### Finding the share of Ti replaced by Hf that gives TiGe2 (Fddd) the distance to the site's neighbours we want

We run VASP with PBEsol on TiGe2 (Fddd) and change the share of Ti replaced by Hf until the distance to the site's neighbours lands on 2.8142 Å, within 0.0020 Å. The runs are limited to 0, 8.33, 12.5 and 25 %, and nothing in between.

Running first at 8.33 %, we get 2.8085 Å. We're below the target, but with a single run we can't tell which direction helps. So we run at 0 % and get 2.7616 Å. We went the wrong way, so the next run is at 25 %, on the other side. It gives 2.8194 Å. We now have the target between 8.33 % and 25 %, so the next run is at 12.5 %. It gives 2.8146 Å. We now hit 2.8142 Å within the tolerance, which finishes the search after four runs.